### Choice of strain along [110] under uniaxial stress for a target volume per atom of SiGe2Pb (P-4m2)

We search for the strain along [110] under uniaxial stress that brings the volume per atom of SiGe2Pb (P-4m2) to 26.191 Å³, within 0.007 Å³, using AM05 calculations in VASP 6.6.1. The available settings are limited to -0.5, 0, +0.5 and +1 %.

At +0.5 %, the first run yields 26.291 Å³.
The result so far is too high. The search continues on the side indicated by the fact that stretching a crystal usually gives it more volume, with 0 % giving 26.241 Å³.
Fitting a straight line to the last two runs puts the target near -0.50 %. At -0.5 %, the nearest available setting, the result is 26.194 Å³.
This lies within the tolerance, and the search is complete.